The task is to find the thickness of a film with (110) faces at which SiSe2 (I-42d) has a minimum direct gap of 1.918 eV, to within 0.005 eV, using calculations with PBE+D3 in PySCF. The structures entering these calculations come from an earlier relaxation with PBE. Only 6, 8, 10 and 12.1 Å are available as settings for the runs, and any answer must be chosen from among them.

As a starting point we take 8 Å, and the result is 1.825 eV. This is too low, and from a single run we cannot tell which way to go, so we make a second run at 6 Å. It gives 1.815 eV. Since the last step made things worse, we turn around and go to 10 Å, obtaining 1.885 eV. We are closer now, but not yet there, so we continue in the same direction to 12.1 Å and obtain 1.921 eV. That is close enough to the target of 1.918 eV, and the search stops after four runs.